### A scan over the biaxial strain in the (110) plane to reach a wanted volume per atom for InP (zinc blende)

We want to find the biaxial strain in the (110) plane that brings the volume per atom of InP (zinc blende) to 25.49 Å³, give or take 0.04 Å³, using r2SCAN in VASP. Runs can be done at -2.25, -1.5, -0.75 and 0 %, but not at any setting in between or beyond.

At 0 %, the first result is 25.73 Å³.

Physics helps here: stretching a crystal usually gives it more volume. As the current value is too high, we move to -0.75 %. The result is 25.48 Å³.

That falls close enough to 25.49 Å³, and the search is done.